Exercise: a search through crystals that contain gallium for a chosen elastic constant C12

Here we search for an elastic constant C12 of 190 GPa, within 4 GPa, among 9 crystals that contain gallium. Candidates are calculated one at a time with r2SCAN in VASP.

We start from the volume per atom of each candidate, which earlier calculations provide. The values are collected below.

```
candidate   structure  volume per atom (Å³)
GaAgHg2Se4      I-42m                 27.22
GaWBiO6          P312                 12.76
GaHgSbS           R3m                 27.58
YGa2           P6/mmm                 20.83
AlGa2Sb3        I-4m2                 29.14
GaAlSb2          P3m1                 29.21
GaIn5As6         P31m                 27.45
Ga2CdPbAs4      I-42m                 26.20
Ga2O3            R-3c                  9.72
```

Earlier results tell us something useful here: among crystals that contain gallium, the elastic constant C12 is mostly lower when the volume per atom is larger. The choice of candidates follows this trend.

For GaAgHg2Se4, our first candidate, the calculation gives 48 GPa. We need a higher result, which points to a smaller volume per atom. Ga2O3, with 9.72 Å³, gives 190 GPa. That meets the target of 190 GPa within the tolerance, so this is the crystal we wanted.